**Selecting from crystals with the half-Heusler structure by linear thermal expansion coefficient at 300 K**

Which of 13 crystals with the half-Heusler structure has a linear thermal expansion coefficient at 300 K of 11.62 ×10⁻⁶/K, within 0.40 ×10⁻⁶/K? We answer this one candidate at a time. Each calculation uses PBEsol in VASP.

The shear moduli below are taken from earlier calculations, one per candidate.

| candidate | shear modulus (GPa) |
|---|---|
| MgZnSn | 25.1 |
| InNiBi | 29.0 |
| YAuPb | 38.0 |
| MgPdSb | 32.9 |
| ZrPdSi | 62.1 |
| LiZnAs | 44.0 |
| ScAuSn | 49.2 |
| ScAuSi | 50.1 |
| ZrNiGe | 86.3 |
| InNiSb | 37.5 |
| VCoSi | 112.4 |
| HfPtGe | 66.3 |
| CaMgGe | 30.9 |

The choice rests on earlier results for crystals with the half-Heusler structure. There, a higher shear modulus mostly comes with a smaller linear thermal expansion coefficient at 300 K.

The first calculation is for ZrPdSi. It yields 6.95 ×10⁻⁶/K. Too low. The next candidate needs a lower shear modulus. We take MgPdSb, at 32.9 GPa. The result is 12.74 ×10⁻⁶/K. A straight line through the last two results puts the target at a shear modulus of about 38.5 GPa. Among those left, YAuPb comes nearest, at 38.0 GPa. It gives 11.40 ×10⁻⁶/K. That is the crystal we wanted. The search took three runs.